For Ga2AsP (P-4m2), the question is which biaxial strain in the (001) plane brings the maximum zone-centre phonon frequency without LO shift to 362 cm⁻¹, within 1 cm⁻¹. Runs with PBEsol in Quantum ESPRESSO settle it. For this question the available settings are -3, -2, -1 and 0 %, and the answer must be drawn from among them.

Starting at -1 %, we find 350 cm⁻¹.

Too low, then. To learn which way the value moves, a second run is made at 0 %, yielding 345 cm⁻¹.

Drawing a straight line through the last two results, we expect the target at about -3.4 %. The closest setting we can use is -3 %. It gives 362 cm⁻¹.

With this result inside the tolerance, the search is complete. It took three runs.

It is useful to see the whole sequence at once, and the table below gives each run in the order in which it was made.

```
strain (%)	max. phonon at Γ, no LO shift (cm⁻¹)
-1	350
0	345
-3	362
```